**Finding the right band gap among crystals that contain aluminium**

To find which of 11 crystals that contain aluminium reached a band gap of 0.525 eV, within 0.100 eV, candidates were calculated singly with LAK in VASP. The atomic positions and cells came from an earlier relaxation with r2SCAN. Each candidate's mean atomic mass was already available and is listed below.

| candidate | mean atomic mass (u) |
|---|---|
| AlGaInP3 (P3m1) | 51 |
| SrAl2SnO6 (I-42m) | 36 |
| AlGaIn2Te3Se (Immm) | 99 |
| NbAl6W (Cmmm) | 55 |
| ScAlGaInAs4 (Pm) | 70 |
| AlGaInP3 (P6_3mc) | 51 |
| Cr2Al (I4/mmm) | 44 |
| Zn4AlInO7 (P6_3/mmc) | 40 |
| LaHfAlPbO6 (F-43m) | 65 |
| Ta3AlCN3 (Pmm2) | 78 |
| ScAl2InO6 (Cm) | 31 |

Earlier results for crystals that contain aluminium showed that those with a higher mean atomic mass mostly had a smaller band gap, and this guided the choice.

The first candidate was ScAl2InO6, with a band gap of 3.574 eV.

With the result too high, the next pick was Ta3AlCN3, whose mean atomic mass was higher at 78 u. It gave 0.000 eV.

The last two points, on a straight line, placed the target at a mean atomic mass of about 71 u. Among those left, ScAlGaInAs4 with 70 u came closest. Its result was 1.250 eV.

Here the trail went cold. The wanted crystal, going by the results and the rule that had shaped the search, needed a mean atomic mass between 70 u and 78 u. Every candidate still waiting to be tried fell outside those bounds. Of all the crystals computed, Ta3AlCN3's value of 0.000 eV had been the closest.